The question here is at which share of Cd replaced by Zn the Young's modulus of CdSe (wurtzite) reaches 68.2 GPa, within 2.0 GPa. We answer it with PBEsol calculations in VASP 6.6.1. The available settings are limited to 0, 25, 50, 75 and 100 %.

The first run, at 25 %, gives 46.1 GPa. Too low so far. To see which way the value moves, we make a second run at 50 %, which gives 53.5 GPa. From a straight line through the previous two runs, the estimate is about 100 %. The next run is at 100 %, as near to it as we can get, giving 73.9 GPa. The last two runs, joined by a straight line, put the target at roughly 86 %. At 75 %, the closest setting to that, the result is 61.8 GPa. The target of 68.2 GPa sits between the results for 75 % and 100 %, two neighbouring settings, but neither comes within the tolerance. The search therefore ends with no setting found. The closer result belongs to 100 % at 73.9 GPa, and a straight line between the two gives about 88 % as the point where the target would be met.